### Worked example: the pressure at which CdGeAs4P2 (P-6m2) reaches a given lattice parameter a

The task is to find the pressure at which CdGeAs4P2 (P-6m2) has a lattice parameter a of 3.49 Å, within 0.01 Å. Each trial is a PET-OMAD-S calculation in UPET. The calculations can be carried out only at the following settings: 0, 3, 6 and 12 GPa.

The first run, at 0 GPa, gives 3.65 Å. It is known that pressure usually shortens the lattice parameters. With the present result too high, that points us towards 6 GPa, and the calculation there gives 3.56 Å.

A straight line through the last two runs reaches the target at about 10.7 GPa. The nearest available setting is 12 GPa, which gives 3.49 Å. This meets the target of 3.49 Å within the tolerance, and the search ends after three runs.